This section determines the biaxial strain in the (0001) plane at which the minimum direct gap of GaAlP2 (P3m1) equals 1.69 eV to within 0.03 eV, using r2SCAN calculations in GPAW. Calculations can be carried out only at -2, -1, 0, +1 and +2 %.

The search begins at 0 %, where the value is 2.05 eV.

The first result lies above the target, but the direction in which to proceed cannot be inferred from one run. At +2 %, the value is 1.71 eV. The result is within the tolerance, so the search is complete after two runs.